**Search over biaxial strain in the (0001) plane for a chosen volume per atom in FeCo (WC type)**

For FeCo (WC type), the biaxial strain in the (0001) plane giving a volume per atom of 11.31 Å³ within 0.01 Å³ is sought by calculation (r2SCAN, VASP). Settings that can be run are limited to -1.5, -1, -0.5 and 0 %.

First run at 0 %: 11.48 Å³.
So far the value is too high. The next run uses −1 %, chosen because stretching a crystal usually gives it more volume. It gives 11.31 Å³.
That meets the target 11.31 Å³ within tolerance. Search stopped after two runs.